We look for the number of layers that gives PbI2 (P6_3mc) an ionisation energy of 6.48 eV, within 0.01 eV. Each run is an r2SCAN+rVV10 calculation in VASP. The crystal structures were relaxed beforehand with a different method, r2SCAN+D3(BJ). Runs were possible at a fixed set of settings only. These were 1, 2, 3 and 4 layers.

The first run is at 2 layers. It gives 6.60 eV.

That is too high. One run does not show which way to go, so we try 3 layers. It gives 6.53 eV.

The value moved toward the target but stopped short. The next run, at 4 layers, gives 6.49 eV.

That is within the tolerance, and the search ends.

For reference, the table shows each run from the search above, in the order they were made.

\begin{tabular}{lr}
\hline
layers & ionisation energy (eV) \\
\hline
2 & 6.60 \\
3 & 6.53 \\
4 & 6.49 \\
\hline
\end{tabular}